**Tuning the density of Ga2Se3 (Cc) by strain along [001] under uniaxial stress**

For Ga2Se3 (Cc), we look for the strain along [001] under uniaxial stress that gives a density of 5.157 g/cm³, accepting a deviation of 0.005 g/cm³. The runs are done with GPAW at the PBEsol level. No settings other than -2, -1, 0, +1 and +2 % can be used for a run.

We start at 0 % and obtain 5.108 g/cm³. Known from physics: stretching a crystal usually lowers its density. With the current value too low, the search moves to -1 % and obtains 5.134 g/cm³. From a linear estimate through the two most recent runs, the target should lie at about -1.9 %. The next run is at -2 %, the nearest available setting, and gives 5.159 g/cm³. The result is within the tolerance, which completes the search. In total we made three runs.